Dependence of the mean nearest-neighbour distance of Al2AsP (R3m) on biaxial strain in the (0001) plane

For Al2AsP (R3m), the biaxial strain in the (0001) plane is sought at which the mean nearest-neighbour distance equals 2.4192 Å within 0.0005 Å. All runs use PET-MAD-S 1.6 in UPET 0.3.1. Runs exist for 0, +1.5, +3 and +4.5 % only.

At +3 %, the starting point, the result is 2.4177 Å.

At this point the value is too low. From physics, stretching a crystal usually moves its atoms apart, so +4.5 % comes next, with a result of 2.4189 Å.

With that, the result lies within the tolerance, and the search stops after two runs.